The aim is to identify, among 9 crystals of space group P4/mmm that contain chlorine, a crystal whose density is 3.231 g/cm³ to within 0.060 g/cm³. Candidates are calculated one after another with LAK using VASP 6.6.1.

For every candidate, the mean atomic mass is available in advance, as shown here.

<table>
<tr><th>candidate</th><th>mean atomic mass (u)</th></tr>
<tr><td>Rb2ClF</td><td>56</td></tr>
<tr><td>CsCdBrCl2</td><td>79</td></tr>
<tr><td>Na2BrCl</td><td>40</td></tr>
<tr><td>Li2BrCl</td><td>32</td></tr>
<tr><td>Ag2BrCl</td><td>83</td></tr>
<tr><td>Cs2PdCl4</td><td>73</td></tr>
<tr><td>Rb2PdCl4</td><td>60</td></tr>
<tr><td>K2PdCl4</td><td>47</td></tr>
<tr><td>CsCdBr2Cl</td><td>88</td></tr>
</table>

Among crystals of space group P4/mmm that contain chlorine, a higher mean atomic mass has mostly gone with a higher density in earlier results, and the search uses this as a guide.

Calculated first, CsCdBr2Cl has a density of 4.401 g/cm³. As the result exceeds the target, the next candidate should have a lower mean atomic mass. Rb2PdCl4, with 60 u, yields 3.093 g/cm³. This result is too low. A crystal with a higher mean atomic mass is therefore next. This is Cs2PdCl4, with a mean atomic mass of 73 u. It gives 3.262 g/cm³. As the result falls within the tolerance, this crystal is the one the search was for.